**GeBi2Te2S2 (Imm2): the pressure required for a specified lattice parameter c**

We searched for the pressure that brought the lattice parameter c of GeBi2Te2S2 (Imm2) to 11.37 Å, within 0.04 Å, using r2SCAN calculations performed with VASP. The grid of settings comprised 0, 2, 4 and 6 GPa only.

The initial setting was 2 GPa, giving 11.76 Å. The value obtained so far was too high. Since pressure usually shortens the lattice parameters, the next run used 4 GPa, which gave 11.52 Å.

A linear estimate from the last two runs placed the target near 5.3 GPa, so the next run was made at 6 GPa, the closest available setting. It gave 11.34 Å. This was within the tolerance, and the search ended.